Ge7Sn (Cm): setting the in-plane stress by biaxial strain in the (001) plane

This brief seeks the biaxial strain in the (001) plane that brings the in-plane stress of Ge7Sn (Cm) to −2.6 GPa within 0.2 GPa, using PBEsol in VASP 6.6.1. Only the following settings can be calculated: -2, -1, +1 and +2 %.

Starting at −1 % gives −1.3 GPa. The value so far is too high. Since more stretching needs more tensile stress, the next setting is −2 %, which gives −2.7 GPa. The result is close enough to the target, and no further runs are needed.